Search over biaxial strain in the (11-20) plane for a chosen volume per atom of AlB3N4 (P3m1)

PET-MAD-S 1.6 calculations in UPET are used to find the biaxial strain in the (11-20) plane at which AlB3N4 (P3m1) has a volume per atom of 6.80 Å³, to within 0.02 Å³. Calculations can be done at -2, -1, 0, +1 and +2 % only.

Initial setting +2 % gives 7.26 Å³.

The value so far is too high. Since stretching a crystal usually gives it more volume, the next setting is +1 %, which gives 7.14 Å³.

Drawing a straight line through the last two results gives about -1.8 %. -2 % is the nearest setting and yields 6.79 Å³.

That lies close enough to the target of 6.80 Å³, and the search stops here after three runs.